Target: a strain normal to the plane of 1.36 % (tolerance 0.10 %) for GaP (zinc blende), adjusted through the biaxial strain in the (001) plane. Method: PBE, SIESTA. Within this data set, the setting takes the values -1.6, -0.8, +0.8 and +1.6 % only.

The first run, at +0.8 %, gives -0.69 %. Because a crystal that is stretched in a plane usually gets thinner across it and the present value is too low, setting -1.6 % was taken next. It gave 1.30 %. The deviation from the target of 1.36 % is within the tolerance, and the search ends after two runs.